I looked for the biaxial strain in the (10-10) plane that brings the in-plane stress of CdS (wurtzite) to -1.4 GPa, within 0.2 GPa, using PBEsol in SIESTA 5.4.2 and trying one setting after another. Bear in mind that the calculations can be set up at -2, -1, +1 and +2 % and at no other settings.

The first setting was +2 %, with a result of 1.6 GPa. The value so far was too high, and since more stretching needs more tensile stress, the next setting had to lie on the side that corrects this. I chose -1 %, which gave -0.8 GPa. A straight line through the last two runs reaches the target at about -1.7 %, and the nearest setting available is -2 %, which gave -1.5 GPa. Since this lies within the tolerance, the search was complete after three runs.

The runs I mentioned are gathered in the following table, in the same order as I ran them.

| strain (%) | in-plane stress (GPa) |
|---|---|
| 2 | 1.6 |
| -1 | -0.8 |
| -2 | -1.5 |